It was to be determined at which strain along [001] under uniaxial stress the density of Ba2LuCu3O6 (P4/mmm) comes to 6.66 g/cm³ within 0.01 g/cm³. Calculations were performed with UPET at the PET-OMat-S level. No runs can be carried out except at 0, +0.8, +1.6 and +2.4 %.

At 0 %, a value of 6.77 g/cm³ was obtained in the first run. A value that is too high has been obtained up to this point. Since stretching a crystal usually lowers its density, the setting +1.6 % is selected next, and the result is 6.70 g/cm³. A straight line through the last two runs reaches the target at about +2.51 %. The nearest available setting, +2.4 %, was used next and gave 6.66 g/cm³. The tolerance is met, and the search is concluded with three runs in total.